The aim is to find the strain along [001] under uniaxial stress at which the uniaxial stress of Ti2Ni (Fd-3m) reaches −2.53 GPa, within 0.30 GPa. This is determined by calculations with PBEsol in Quantum ESPRESSO 7.5. Runs can be performed at -2.4, -1.2, +1.2 and +2.4 %, and at no other setting.

The search starts at +1.2 %, with a result of 1.33 GPa.
It is known that more stretching needs more tensile stress. As the value was too high, the search moved to −2.4 %, and the result was −2.57 GPa.
With −2.57 GPa at −2.4 %, the target of −2.53 GPa is met. In total, two runs were made.